**A crystal with a set density of states near the Fermi level, sought among films that contain rhodium**

Among 12 films that contain rhodium, we seek one with a density of states near the Fermi level of 1.471 states/eV per atom (within 0.050 states/eV per atom). Candidates are calculated singly, with PBE in VASP, until one meets this. Previous calculations provide the mean nearest-neighbour distance of each candidate, and the table below gathers them together.

```json
[
  {"candidate": "Rh2Ru3(111)", "crystal structure": "–", "film": "11 Å, Rh at the surface", "mean nearest-neighbour distance (Å)": 2.6564},
  {"candidate": "RhIr(110)", "crystal structure": "Pmmm", "film": "8.9 Å", "mean nearest-neighbour distance (Å)": 2.6900},
  {"candidate": "Al2CoRh(110)", "crystal structure": "P4/mmm", "film": "6.2 Å", "mean nearest-neighbour distance (Å)": 2.4872},
  {"candidate": "Al2NiRh(110)", "crystal structure": "P4/mmm", "film": "6.3 Å", "mean nearest-neighbour distance (Å)": 2.5035},
  {"candidate": "Al2PtRh(110)", "crystal structure": "P4/mmm", "film": "11.0 Å", "mean nearest-neighbour distance (Å)": 2.5603},
  {"candidate": "PtRhO4(010)", "crystal structure": "Cmmm", "film": "12.9 Å", "mean nearest-neighbour distance (Å)": 1.9813},
  {"candidate": "Pt3Rh2(001)", "crystal structure": "–", "film": "10 Å, Rh at the surface", "mean nearest-neighbour distance (Å)": 2.7120},
  {"candidate": "NiRh3Si4(010)", "crystal structure": "–", "film": "9 Å, Ni at the surface", "mean nearest-neighbour distance (Å)": 2.3488},
  {"candidate": "Nb2Rh3Ir3(111)", "crystal structure": "–", "film": "9 Å, Rh at the surface", "mean nearest-neighbour distance (Å)": 2.6384},
  {"candidate": "Al5Co2Rh3(100)", "crystal structure": "C2/m", "film": "12.0 Å", "mean nearest-neighbour distance (Å)": 2.4821},
  {"candidate": "CoRh(11-20)", "crystal structure": "WC type", "film": "8.0 Å", "mean nearest-neighbour distance (Å)": 2.4848},
  {"candidate": "AlFeRh2(110)", "crystal structure": "–", "film": "8 Å, Fe at the surface", "mean nearest-neighbour distance (Å)": 2.5544}
]
```

For films that contain rhodium, previous results indicate that the density of states near the Fermi level is mostly higher where the mean nearest-neighbour distance is larger. The search makes use of this when choosing the next crystal.

First, Al2PtRh(110) is calculated, giving 0.368 states/eV per atom. As the result lies below the target, the next choice is Pt3Rh2(001), with a larger mean nearest-neighbour distance of 2.7120 Å. It gives 2.114 states/eV per atom. Assuming a straight line through the last two results gives an estimated mean nearest-neighbour distance of 2.6561 Å. Of the candidates still open, Rh2Ru3(111), with 2.6564 Å, is closest. It gives 1.355 states/eV per atom. The last two results, taken on a straight line, point to a mean nearest-neighbour distance of about 2.6649 Å. We therefore take RhIr(110), whose mean nearest-neighbour distance of 2.6900 Å is nearest, and obtain 1.393 states/eV per atom. At this point the search stops. To fit, a crystal would need a mean nearest-neighbour distance somewhere between 2.6900 Å and 2.7120 Å, as the rule behind the search and the values obtained so far suggest. None of the untried candidates has a mean nearest-neighbour distance in that interval. The nearest value was 1.393 states/eV per atom, for RhIr(110).